We looked for a crystal among 11 crystals of space group I-4m2 that contain oxygen whose volume per atom is 15.0 Å³, with a tolerance of 0.3 Å³. Each candidate was calculated in turn with PBE in the unnamed plane-wave code. For every candidate the mean atomic mass is already known, and we list it here.

| candidate | mean atomic mass (u) |
|---|---|
| LaAgSO | 74 |
| Hf2SiSnO8 | 53 |
| NbFeO4 | 35 |
| GdErV2O8 | 46 |
| ErAgSO | 81 |
| YAgSO | 61 |
| VFeO4 | 28 |
| HfSi2GeO8 | 36 |
| LuNbSiGeO8 | 41 |
| ScAgSO | 50 |
| NbRuO4 | 43 |

For crystals of space group I-4m2 that contain oxygen, a higher mean atomic mass usually goes along with a larger volume per atom, based on earlier results. This helped us choose the next candidate.

First we calculated YAgSO: 18.3 Å³.

The value is above the target, so we picked NbRuO4, which has a lower mean atomic mass (43 u). Its result is 12.7 Å³.

From a straight line through the last two results, the target lies at a mean atomic mass of about 50 u. The nearest candidate left is ScAgSO, with 50 u, giving 16.4 Å³.

A linear estimate based on the last two results gives a mean atomic mass of about 47 u. Of the remaining crystals, GdErV2O8 is closest at 46 u, and its result is 13.8 Å³.

We made four runs in total and did not find the crystal we were after. From what we have seen so far, and following the rule that guided the search, its mean atomic mass should be somewhere between 46 u and 50 u. Unfortunately, no candidate we have not tried yet lies between those two values. The best we managed was 13.8 Å³, for GdErV2O8.